## Search over biaxial strain in the (11-20) plane for a target volume per atom in BP (wurtzite)

Objective: a volume per atom of 11.889 Å³ ± 0.020 Å³ for BP (wurtzite), reached by adjusting the biaxial strain in the (11-20) plane. Method: HSE06, run in the unnamed code. Only 0, +0.75, +1.5 and +2.25 % are available as settings for the runs.

The initial calculation is made at 0 % and returns 11.575 Å³. The result so far is too low, and stretching a crystal usually gives it more volume. On that basis the search continues with +1.5 %, which returns 11.892 Å³.

This agrees with the target within tolerance, which ends the search. Interpolation gives approximately +1.486 % for an exact value of 11.889 Å³.